Among 8 gold-doped crystals that contain copper, we look for one with a change in volume per atom of 1.195 %, within 0.040 %, calculating the change in volume per atom with SevenNet-0 in SevenNet 0.13.0 for one candidate at a time. Earlier calculations give the distance to the site's neighbours for every candidate, as summarised in the following table.

| candidate | crystal structure | defect | mean distance to neighbours (Å) |
|---|---|---|---|
| Al2Cu3Pt5 | C2/m | Au-doped, cell of 30 atoms | 2.7621 |
| MgCu2 | R-3m | Au-doped, −1.5% biaxial strain in the (111) plane, cell of 24 atoms | 2.9003 |
| Al4CuRh | I422 | Au-doped, cell of 24 atoms | 2.6871 |
| Zr5CuPb3 | P6_3/mcm | Au-doped, cell of 36 atoms | 2.8516 |
| Cu2Pt | P-3m1 | Au-doped, cell of 27 atoms | 2.7264 |
| ErYCu2 | Heusler | Au-doped, cell of 32 atoms | 3.0311 |
| AlCuO2 | R-3m | Au-doped, cell of 28 atoms | 2.1683 |
| MgBe8CdCu2 | P-4m2 | Au-doped, cell of 48 atoms | 2.6736 |

Earlier results for gold-doped crystals that contain copper show that those with a larger distance to the site's neighbours mostly have a smaller change in volume per atom, and we use this to guide the choice among them.

The search starts with Au-doped Cu2Pt, which gives 0.477 %. Being below the target, this calls for a candidate with a smaller distance to the site's neighbours. Au-doped MgBe8CdCu2, at 2.6736 Å, gives 1.208 %. This is close enough to 1.195 % to satisfy the tolerance, and we take this crystal as the result.